To find an electron affinity of 4.250 eV, within 0.100 eV, among 9 films that contain sulfur, I ran PBE calculations in CP2K 2026.2 for one candidate after another. The geometries used here come from an earlier relaxation with r2SCAN. The band gap of each candidate is known from earlier calculations and is listed below.

\begin{tabular}{lrrr}
\hline
candidate & crystal structure & film & band gap (eV) \\
\hline
CsLiS(11-20) & P6\_3/mmc & 8.5 Å & 2.1 \\
Ag3PS4(100) & Pmn2\_1 & 11.3 Å & 1.8 \\
BaNa2S2(11-20) & P-3m1 & 6.8 Å & 1.9 \\
BaCSNCl(010) & P2\_1/m & 9.3 Å & 4.0 \\
Hg5Te2S3(11-20) & R3m & 6.6 Å & 1.2 \\
GaCuS2(110) & I-42d & 5.6 Å & 1.1 \\
ZnPbSeS(10-10) & P6\_3mc & 3.4 Å & 1.5 \\
MgCdHg3S5(100) & Imm2 & 4.1 Å & 1.6 \\
CdPbSeS(11-20) & P3m1 & 8.1 Å & 1.5 \\
\hline
\end{tabular}

The choice of the next candidate is guided by earlier results for films that contain sulfur, in which a larger band gap mostly coincided with a smaller electron affinity.

Starting with MgCdHg3S5(100), the result is 4.137 eV. The value is too low. Moving to a smaller band gap, the next candidate was ZnPbSeS(10-10), with 1.5 eV, and it gave 3.757 eV. For ZnPbSeS(10-10), the outcome departed from the target instead of approaching it, indicating that the band gap is only a rough guide. Since the result is below the target, I chose a crystal with a smaller band gap, namely GaCuS2(110) (1.1 eV), which gave 4.446 eV. A linear estimate from the last two points places the target near a band gap of 1.2 eV. The closest remaining candidate is Hg5Te2S3(11-20), at 1.2 eV, which yielded 4.189 eV. The result agrees with 4.250 eV, which identifies this crystal as the one sought.